The question is at which pressure the band gap of KScSn2O6 (P4/mmm) reaches 2.022 eV, within 0.030 eV. Calculations with PBEsol in GPAW 26.7.0 provide the answer. Calculations are available only at 0, 4, 8 and 12 GPa, so the search is confined to these settings.

The search begins at 0 GPa, where the value is 1.587 eV. With the first run placed at one end of the range of settings and its result too low, the remaining candidates all lay on one side, and the following run, at 8 GPa, gave 2.010 eV. This lies within the tolerance, and the search ended there.